This memo sets out a search for the strain along [111] under uniaxial stress giving AlNi (CsCl type) a uniaxial stress of 2.377 GPa within 0.600 GPa, using PW91 calculations in GPAW. Runs are limited to -2, -1, +1 and +2 %, and no intermediate settings are available.

At -2 % the result is -6.193 GPa. With the current result too low, the search moves to +1 %, because more stretching needs more tensile stress. The new value is 2.687 GPa. The result is within tolerance of the target of 2.377 GPa, and the search closes here. For exactly 2.377 GPa, interpolation between the runs gives a setting of about +0.90 %.